Calculations with PBEsol, performed in VASP, are used to find the thickness of a film with (100) faces that brings the band gap of MgSiO3 (C2/m) to 3.28 eV within 0.01 eV. Runs can be carried out at 5.2, 10.3, 15.5 and 20.7 Å and at no other settings.

At 10.3 Å, a value of 3.18 eV is obtained. With the value too low and the direction of change not yet known, a second setting, 15.5 Å, is tried. This gives 3.26 eV. The target has not yet been reached in the direction taken, and the search is continued at 20.7 Å, where 3.28 eV is obtained. The result therefore agrees with the target of 3.28 eV within the tolerance, so no further runs were made. In total, three runs were required.